This section searches for the biaxial strain in the (0001) plane at which HfSiC2 (P6_3mc) has a density of 7.305 g/cm³, within 0.010 g/cm³. The runs use PBE in VASP 6.6.1. The data set covers -0.8, 0, +0.8 and +1.6 % and no intermediate settings.

The first run, at 0 %, gives 7.224 g/cm³.
So far the result is too low, and stretching a crystal usually lowers its density. This points to −0.8 % as the next setting. It gives 7.311 g/cm³.
This is within the tolerance, so the search ends here.
By interpolation, the setting for exactly 7.305 g/cm³ is about −0.745 %.